### B6O (R-3m): adjusting strain along [0001] under uniaxial stress to reach a set mean nearest-neighbour distance

We looked for the strain along [0001] under uniaxial stress at which B6O (R-3m) has a mean nearest-neighbour distance of 1.559 Å, to within 0.001 Å, using r2SCAN in VASP 6.6.1. Runs were only possible at -4.5, -3, -1.5 and 0 %.

A first run was made at 0 % and gave 1.577 Å. Because stretching a crystal usually moves its atoms apart and the last result was too high, the next setting followed directly: -1.5 %. Its run gave 1.571 Å.

A linear estimate from the last two runs gave about -4.5 %. At -4.5 %, the nearest available setting, the result was 1.559 Å. This was close enough to 1.559 Å, which ended the search after three runs.

Below, the runs described so far are listed in the order they were carried out.

```
strain (%)	mean nearest-neighbour distance (Å)
0	1.577
-1.5	1.571
-4.5	1.559
```